At which pressure does the band gap of Mg3Sb2 (P-3m1) reach 0.412 eV, within 0.005 eV? This section answers the question with r2SCAN+rVV10 calculations in VASP 6.6.1. The geometries had been optimized with PBEsol prior to the calculations reported here. Calculations are available only at 0, 1, 2 and 3 GPa.

The first run, at 0 GPa, gives 0.483 eV. A value that is too high at the extreme setting of the range leaves only one direction open. The search continued with 1 GPa and obtained 0.446 eV.

A linear estimate from the last two runs places the target near 1.9 GPa. The closest setting that can be used is 2 GPa, and it yields 0.409 eV. This satisfies the tolerance around the target 0.412 eV, and the search concludes after three runs.

The following table summarises every run discussed above, listed in the order of execution.

\begin{tabular}{lr}
\hline
pressure (GPa) & band gap (eV) \\
\hline
0 & 0.483 \\
1 & 0.446 \\
2 & 0.409 \\
\hline
\end{tabular}